The question is which of 12 crystals of space group P3m1 that contain tin has an elastic constant C44 of 26.88 GPa, within 4.00 GPa. The elastic constant C44 is calculated for one candidate at a time with PBEsol in VASP 6.6.1. The volume per atom of each candidate is known from earlier calculations and is listed in the following table.

| candidate | volume per atom (Å³) |
|---|---|
| Si5SnC6 | 11.2 |
| CdSnSb2 | 34.4 |
| SiGe2Sn3 | 28.1 |
| Si5Sn | 22.2 |
| SrAlSnH | 21.5 |
| InAuPdSn | 20.8 |
| BaGaSnH | 23.1 |
| Si11Sn | 21.0 |
| MgSnPbTe3 | 30.2 |
| AgPdSnSb | 21.4 |
| CdSnPbSe3 | 25.7 |
| Si3SnC4 | 11.7 |

Within crystals of space group P3m1 that contain tin, those with a larger volume per atom have in earlier results mostly shown a lower elastic constant C44. The next candidate is chosen with this in mind.

1. For AgPdSnSb, the first candidate, the calculation gives 33.80 GPa.
2. The result exceeds the target. The next candidate is therefore BaGaSnH, whose volume per atom is larger at 23.1 Å³. Its result is 35.16 GPa.
3. The rule of thumb fails for BaGaSnH, whose result moved away from the target. Factors other than the volume per atom evidently contribute, and further candidates are examined. Being above the target, the result points to a crystal with a larger volume per atom. For CdSnPbSe3, with 25.7 Å³, the calculation gives 29.92 GPa.

This crystal is therefore the one sought, and the search ends.